We look for the pressure at which SnF4 (C2/c) has a lattice parameter a of 9.50 Å, within 0.03 Å, using PET-OMat-S+D3(BJ) calculations in UPET. Calculations are available only at the following settings: 0, 1, 2, 3 and 4 GPa.

A first calculation at 0 GPa yields 10.17 Å.

The value so far is too high. Since pressure usually shortens the lattice parameters, the next run moves to 1 GPa, which gives 9.88 Å.

The last two runs, joined by a straight line, point to about 2.3 GPa. The run at 2 GPa, the nearest setting, gives 9.69 Å.

The linear estimate from the last two runs is about 3.0 GPa. We take 3 GPa, the nearest setting available, and obtain 9.59 Å.

A straight line through the last two runs reaches the target at about 3.9 GPa. The nearest available setting is 4 GPa, which gives 9.50 Å.

With this value inside the tolerance, no further runs are needed.